For Ga2PN (P4/mmm), the question is which biaxial strain in the (001) plane gives a Fermi velocity of 6.212 ×10⁵ m/s within 0.080 ×10⁵ m/s. Each run is an HSE06 calculation in the unnamed plane-wave code. Calculations are available only at -2.4, -1.2, 0, +1.2 and +2.4 %.

A first calculation at 0 % yields 5.797 ×10⁵ m/s. This is too low, and one run does not show which way to go, so a second run is made at +2.4 %. It gives 5.202 ×10⁵ m/s. By linear estimate from the last two runs, the target lies near -1.7 %. The run at -1.2 %, the closest setting available, gives 6.250 ×10⁵ m/s. This is within the tolerance of the target, and the search ends after three runs.

The table that follows lists each run described above, in order.

| strain (%) | mean Fermi velocity (×10⁵ m/s) |
|---|---|
| 0 | 5.797 |
| 2.4 | 5.202 |
| -1.2 | 6.250 |